**Adjusting pressure to set the density of Ti2MoN3 (Immm)**

Objective: find the pressure at which the density of Ti2MoN3 (Immm) reaches 6.657 g/cm³ within 0.010 g/cm³. Each run is a PET-OMat-S calculation in UPET 0.3.1. Runs are available only at the following settings: 0, 3, 6 and 12 GPa.

The first run is made at 0 GPa and gives 6.626 g/cm³. The current result is too low. It is known that pressure raises the density. Accordingly, 6 GPa is chosen next. Result: 6.766 g/cm³. With the target between the values at 0 GPa and 6 GPa, the setting 3 GPa is tried. It gives 6.698 g/cm³. The search ends without a setting that satisfies the tolerance. Adjacent settings 0 GPa and 3 GPa bracket the target of 6.657 g/cm³, but both miss it by more than the tolerance. 0 GPa comes closest, with 6.626 g/cm³. By linear interpolation, the target would be reached at about 1.3 GPa.